Which of 15 crystals of three elements has a band gap of 4.155 eV, within 0.200 eV? We calculate the band gap for one candidate at a time, with GLLB-SC in GPAW. The crystal structures were relaxed beforehand with PBE.

For guidance, the table gives the mean atomic mass of every candidate, already known.

| candidate | structure | mean atomic mass (u) |
|---|---|---|
| PBrF4 | P4/nmm | 31.14 |
| HfSn3F10 | Pmmm | 51.76 |
| ScBN2 | Pna2_1 | 20.95 |
| K2SnTe3 | Cmce | 96.62 |
| MgCdTe2 | I-42d | 97.98 |
| MgZnF4 | I4_1/amd | 27.61 |
| NaTaO3 | P4/mbm | 50.39 |
| KBrO3 | R3m | 33.40 |
| InTlTe2 | I4/mcm | 143.60 |
| SnSiO4 | I4_1/amd | 35.13 |
| Ti2SnO6 | C222 | 34.49 |
| K2AgBi | Cmcm | 98.76 |
| TiSi2O6 | C222 | 22.23 |
| PbTiO3 | I4/mcm | 60.61 |
| Zn8SeS7 | Pm | 51.65 |

Earlier results for crystals of three elements show that those with a higher mean atomic mass mostly have a smaller band gap. This guides the choice.

Ti2SnO6 comes first and gives 6.136 eV. Too high. We move to a higher mean atomic mass and take HfSn3F10 (51.76 u), which gives 4.183 eV. This is the crystal that was looked for, and the search ends.